This section seeks the biaxial strain in the (0001) plane for which SiO2 (P3_221) attains a mean nearest-neighbour distance of 1.5986 Å, allowing a deviation of 0.0006 Å. The mean nearest-neighbour distance is calculated with Vashishta using LAMMPS 22 Jul 2025. Runs were possible at -1.6, -0.8, 0, +0.8 and +1.6 % only, and the discussion below is confined to these settings.

At 0 %, the initial calculation yields a value of 1.5952 Å. At +1.6 %, the calculation gives 1.6015 Å. This setting was selected because the preceding value was too low and because stretching a crystal usually moves its atoms apart.

A linear estimate based on the last two runs places the target near +0.86 %. The closest setting that can be used is +0.8 %, and there the result is 1.5988 Å. The deviation from the target is within the tolerance. The search is accordingly complete after three runs.